# A crystal among crystals that contain germanium with the target density

To find which of 9 crystals that contain germanium has a density within 0.2 g/cm³ of 7.0 g/cm³, I calculated the candidates in turn with PET-OMAD-S, using UPET. These are the candidates, each with its known mean atomic mass:

```
candidate	structure	mean atomic mass (u)
Si2Ge3Sn6Pb	C2	99.46
Si4GeC3	Amm2	27.63
WSi2GeO8	P3	36.72
Ni2SiGe3	Pn-3m	60.56
V6GePb	P-6m2	73.19
Pt8Si7Ge	Cm	114.37
Pd2SiGe	P2_1	78.39
SiGeSnPb	Pmm2	106.66
SiGePb2	Pmm2	128.78
```

Among crystals that contain germanium, a higher mean atomic mass has mostly gone with a higher density in earlier results. I let that steer which candidate to try.

First up was Pt8Si7Ge, at 12.6 g/cm³. That was too high. I tried Ni2SiGe3 next, with a mean atomic mass of 60.56 u, which is lower, and found 6.9 g/cm³. So this is the crystal I was looking for, and I stopped after two runs.